The question is at which biaxial strain in the (001) plane the volume per atom of SrCaAl4Si4 (P2/m) reaches 21.403 Å³, within 0.050 Å³, and PBE calculations in VASP are used to find it. The calculations can only be done at -3, -2, -1 and 0 %, not at values in between.

A first calculation at -3 % comes out at 21.079 Å³. At this point the result is too low. We know that stretching a crystal usually gives it more volume, so the search moves to -1 %, and that run gives 21.719 Å³. A linear estimate from the last two results points to roughly -2.0 %. Running at -2 %, the nearest setting to that, gives 21.402 Å³. That is within the tolerance of the target, so the search stops here.